The task is to find, among 8 films with (001) faces that contain oxygen, one with an electron affinity of 2.03 eV, to within 0.10 eV. Each candidate is calculated separately with vdW-DF-C09 in SIESTA. All structures were first relaxed with PBE. Only then were the listed properties calculated, with a different method.

The following table collects the band gap of the candidates from earlier calculations.

| candidate | crystal structure | film | band gap (eV) |
|---|---|---|---|
| Mg3Si3S2O7(001) | – | 7 Å, S at the surface | 1.6 |
| NaLuO2(001) | I4_1/amd | 5.0 Å | 3.1 |
| TaNO(001) | P2_1/c | 7.7 Å | 1.8 |
| ZrTiO4(001) | P2/c | 10.3 Å | 2.3 |
| SiGeO4(001) | P2/c | 7.0 Å | 2.6 |
| MgSiO3(001) | – | 7 Å, O at the surface | 3.2 |
| Mg3Si3Se2O7(001) | – | 7 Å, Se at the surface | 1.0 |
| HfO2(001) | rutile | 4.9 Å | 2.7 |

Within films with (001) faces that contain oxygen, the electron affinity has mostly been smaller where the band gap is larger, according to earlier results. This rule, limited to films with (001) faces that contain oxygen, steers the choice of candidates. The search starts with NaLuO2(001), which gives 1.34 eV. Since the result lies below the target, we turn to a crystal with a smaller band gap. This is HfO2(001), at 2.7 eV, and it gives 1.97 eV. This is close enough to 2.03 eV, so this crystal is the answer to the search.